### Screening crystals of space group R-3 that contain oxygen for a target band gap

Using PBE0 in VASP, we calculate the band gap of one candidate after another from 8 crystals of space group R-3 that contain oxygen until one comes within 0.200 eV of 6.198 eV. All structures had first been relaxed with PBE, and the calculations were then done on them.

The table below gives the mean atomic mass of each candidate, which is known in advance.

```
candidate  mean atomic mass (u)
La2ScAlO6                    45
Li8HfO6                      22
MgSnO3                       38
SiSn3O8                      43
MgSiO3                       20
MgTiO3                       24
TaAg2SbO6                    61
Na6CuAgO4                    31
```

Within crystals of space group R-3 that contain oxygen, earlier calculations suggest that a higher mean atomic mass usually comes with a smaller band gap. That tendency guides which candidate is tried next.

We start with Na6CuAgO4. Its band gap is 3.875 eV. As the result lies below the target, the next choice is MgSiO3, with a lower mean atomic mass of 20 u. It gives 8.440 eV. The last two results, taken on a straight line, point to a mean atomic mass of about 25 u. We therefore take MgTiO3, whose mean atomic mass of 24 u is nearest, and obtain 5.881 eV. From the last two results, a straight line suggests a mean atomic mass of about 24 u. The remaining candidate closest to this is Li8HfO6 (22 u), giving 7.834 eV. This brings the search to a close after four runs. The target was 6.198 eV, and the results indicate that the wanted crystal should have a mean atomic mass between 22 u and 24 u. Since no untried candidate lies between these values, nothing further is computed. The best approach came from MgTiO3, at 5.881 eV.